Out of 12 crystals of three elements, which one comes to an elastic constant C11 of 166.05 GPa, within 7.00 GPa? We check the candidates one after another with optPBE-vdW in VASP. From previous calculations, the candidates have these values of volume per atom:

| candidate | volume per atom (Å³) |
|---|---|
| InAuPd2 (P4/mmm) | 17.345 |
| InCu2Au (P4/mmm) | 16.181 |
| InCuO2 (R-3m) | 14.351 |
| CuScO2 (R-3m) | 13.152 |
| AlAuTe2 (I-42d) | 31.254 |
| InAgO2 (R-3m) | 15.433 |
| ZnBeTe2 (P3m1) | 26.438 |
| BaSiO3 (cubic perovskite) | 11.237 |
| SnPb3O6 (R3) | 17.171 |
| SiSbTe3 (R-3) | 34.113 |
| SrAgO2 (P4/mmm) | 15.354 |
| NaAlTe2 (I-42d) | 34.542 |

Among crystals of three elements, a larger volume per atom has mostly gone together with a lower elastic constant C11 in earlier results. That helps decide which candidate to try.

The search begins with InCu2Au, giving 141.75 GPa. That falls short of the target, which points to a smaller volume per atom. The choice is InCuO2, with a volume per atom of 14.351 Å³, and it comes out at 162.95 GPa. With this result, the search is over: this is the crystal we wanted, found after two runs.